For In2O3 (R-3c), we want the share of In replaced by Ti at which its lattice parameter a equals 5.19 Å within 0.03 Å. Runs with PBE in Quantum ESPRESSO settle this. Calculations were possible only at 0, 25, 50, 75 and 100 %.

Starting with 25 %, we get 5.51 Å. Since the value is too high and one run leaves the direction open, we add a run at 75 %, giving 5.25 Å. We are closer, but not there yet, so we continue in the same direction to 100 %, which gives 5.10 Å. Neither 75 % nor 100 % brings the result within the tolerance, although the target of 5.19 Å lies between the two, and no setting sits between them. The best we can do is 75 %, which gives 5.25 Å. Drawing a straight line between the two results, the target would be reached at about 85 %.